**Finding the biaxial strain in the (001) plane that gives Ni2Cu3 (C2/m) a chosen density**

The question here is which biaxial strain in the (001) plane brings the density of Ni2Cu3 (C2/m) to 9.53 g/cm³ within 0.02 g/cm³. It is answered with PBEsol calculations in VASP 6.6.1. The choice is limited to -4.5, -3, -1.5 and 0 %, because runs were possible only at these settings.

At 0 %, the first calculation gives 9.39 g/cm³. Up to this point the value was too low. It is known that stretching a crystal usually lowers its density, so the search moved to −1.5 % and obtained 9.53 g/cm³. The result lies close enough to 9.53 g/cm³ to count as a match, and the search stopped here.